Which crystal should we pick? The candidates are 12 crystals of four elements. The goal is an effective hole mass of 1.6 mₑ, within 0.1 mₑ. We compute the effective hole mass of each candidate separately, with PW91 in FLEUR. All structures had already been relaxed with PBE. The calculations here used those structures.

Earlier calculations give the band gap of each candidate. They are listed below.

| candidate | structure | band gap (eV) |
|---|---|---|
| Cd3HgSeS3 | Pm | 0.420 |
| CdSnSeS | Pmm2 | 0.426 |
| LuSc2AlO6 | R3 | 4.368 |
| ScBiTeO2 | I4mm | 0.610 |
| YScAlN3 | P3m1 | 0.392 |
| ScBiSeO2 | I4mm | 1.257 |
| K4AgAuBi2 | C2/m | 0.824 |
| Cs2SnPbCl6 | P4/mmm | 1.463 |
| BeCd2SeS2 | P3m1 | 1.456 |
| BaLaGaO4 | I4mm | 3.108 |
| MgPbTeSe | R3m | 0.572 |
| Mg2SiGeO6 | R3 | 4.424 |

In earlier results for crystals of four elements, band gap and effective hole mass mostly rise together. So we pick candidates by their band gap.

Our first calculation is for Mg2SiGeO6. It gives 2.2 mₑ.

Too high, so the next pick has a smaller band gap. That is BaLaGaO4, at 3.108 eV, and it comes out at 1.6 mₑ.

We have found the crystal we were looking for. The search is over.